A search over the share of Ge replaced by Sn for a target volume per atom of CaGaGeH (P3m1)

Using UPET 0.3.1 at the PET-OMAD-S level, I search for the share of Ge replaced by Sn that brings the volume per atom of CaGaGeH (P3m1) to 18.58 Å³, with a tolerance of 0.10 Å³. I could only run calculations at 0, 33.3, 66.7 and 100 %, so the answer is restricted to these settings.

The initial run at 100 % gives a value of 19.48 Å³.

I began at an extreme of the setting range and obtained a value above the target. That left settings on one side only, and I continued with 66.7 %, which yielded 18.63 Å³. This matches the target of 18.58 Å³ within the tolerance, so I stopped the search after two runs.